Calculations with EAM in LAMMPS 22 Jul 2025 were used to find the biaxial strain in the (100) plane giving WMo2 (Fmmm) a mean nearest-neighbour distance of 2.714 Å, within 0.002 Å. The set of settings was fixed in advance at -2, -1, 0, +1 and +2 %, so runs could be made at these values only.

At +1 %, the first run gave 2.746 Å. The value so far was too high. Since stretching a crystal usually moves its atoms apart, the next run used −1 %, which gave 2.725 Å.

A linear estimate from the last two runs put the target at about −2.0 %. The run was made at −2 %, the nearest available, and gave 2.715 Å. That met the target of 2.714 Å within the tolerance, so the search stopped.

Each run described above appears below, in the order in which it was made.

```
strain (%)	mean nearest-neighbour distance (Å)
1	2.746
-1	2.725
-2	2.715
```